# Biaxial strain in the (100) plane as a means of fixing the in-plane stress of RhRu (C2/m)

Target: an in-plane stress of -11.06 GPa ± 1.00 GPa for RhRu (C2/m). Parameter varied: biaxial strain in the (100) plane. Method: PET-MAD-S 1.6, UPET. Calculations can be carried out at the following settings only: -1.6, -0.8, +0.8 and +1.6 %.

At +0.8 % the first result is 4.53 GPa. At this stage the result is too high, and more stretching needs more tensile stress. Setting -1.6 % is therefore run next. It gives -10.42 GPa. This is within the tolerance, and the search ends.